The question here is at which biaxial strain in the (001) plane the volume per atom of CaLiMg2 (P4/mmm) reaches 25.2 Å³, within 0.1 Å³. We answer it with calculations using PBEsol in SIESTA. Results can be looked up for the settings 0, +1.2, +2.4 and +3.6 %, but not for any intermediate setting.

Starting at +3.6 %, we obtain 26.2 Å³.

At this point the result is too high. It is known that stretching a crystal usually gives it more volume. The search therefore continues with +1.2 %, and the value becomes 25.6 Å³.

From a linear estimate based on the last two runs, the target should lie at about −0.4 %. Running at 0 %, the closest available setting, gives 25.2 Å³.

The result lies within the tolerance, and no further runs are needed.